### Screening crystals of three elements by density

Target: a density of 7.56 g/cm³, within 0.20 g/cm³. Candidates: 11 crystals of three elements. Each is calculated in turn with PET-OMat-S, using UPET.

For all candidates, the mean atomic mass is already available:

\begin{tabular}{lrr}
\hline
candidate & structure & mean atomic mass (u) \\
\hline
CuAuPd2 & P3m1 & 118 \\
Sc5Al2N7 & R-3m & 27 \\
Fe2CoNi3 & C2 & 58 \\
Y3Ni13B2 & P6/mmm & 58 \\
SrMnP2 & P4/nmm & 51 \\
Al5As2N3 & I-4m2 & 33 \\
GeSnPb3 & R3m & 163 \\
LiNiO2 & P4/mmm & 24 \\
SmAgO3 & cubic perovskite & 61 \\
Al3IrW & I4mm & 91 \\
ZnAl6Hg & P4/mmm & 53 \\
\hline
\end{tabular}

Guide: among crystals of three elements, earlier results link a higher mean atomic mass with a higher density in most cases.

Starting with Sc5Al2N7, the calculation gives 4.20 g/cm³.

The value falls short of the target, so the choice moves to a higher mean atomic mass. SmAgO3 (61 u) gives 7.63 g/cm³.

With this result the target 7.56 g/cm³ is met, and this crystal is the answer.